## Crystals of space group P-6m2: selection by minimum optical phonon frequency

Calculations with PBEsol in SIESTA are made for one candidate after another, to find which of 10 crystals of space group P-6m2 has a minimum optical phonon frequency of 42.0 cm⁻¹ within 7.0 cm⁻¹. Values of bulk modulus from prior calculations are available for all candidates:

```
candidate  bulk modulus (GPa)
HfMoN2                 313.11
Sc2AlGaO6              197.01
Sr3Te2Se                41.32
Ba3SeS2                 44.03
BaPbP                   40.45
Mg2TeSe                 53.27
TiNbCN                 244.25
RbBa2PCl2               27.56
MgZnNF                 122.79
NbVCN                  264.87
```

For crystals of space group P-6m2, previous results indicate that the minimum optical phonon frequency is mostly higher where the bulk modulus is higher. Candidates are chosen accordingly.

Starting with MgZnNF, the result is 137.1 cm⁻¹. This is too high, so a crystal with a lower bulk modulus is taken next: RbBa2PCl2, whose bulk modulus is 27.56 GPa. It gives 39.0 cm⁻¹. This crystal is the one sought, and the search ends here.